The aim is to find, among 13 crystals of space group Cm, one with a minimum direct gap of 3.461 eV, within 0.100 eV. Candidates are calculated one by one with LDA in SIESTA 5.4.2. All calculations use structures previously relaxed with PBE.

The mean atomic mass is already known for every candidate:

```
candidate	mean atomic mass (u)
Al3InN4	31.47
AlIn5N6	57.09
Mg2Cd3HgTe6	112.67
AlGa3O6	33.21
YAlGaN3	37.94
YAlIn2N4	50.19
Mg2Cd3Te4S	92.83
Y2TaPO8	43.14
Sc2AlIn3N6	45.45
GaAl3N4	25.84
SiGe	50.36
SiGeN2O	28.95
MgGe2PbN4	54.10
```

For crystals of space group Cm, earlier results show mean atomic mass and minimum direct gap mostly moving in opposite directions. A higher mean atomic mass therefore points to a smaller minimum direct gap. The first run, on AlGa3O6, yields 2.324 eV. Too low, so the search moves to a lower mean atomic mass and takes GaAl3N4 (25.84 u), which yields 3.494 eV. After two runs, GaAl3N4 gives 3.494 eV, meeting the target.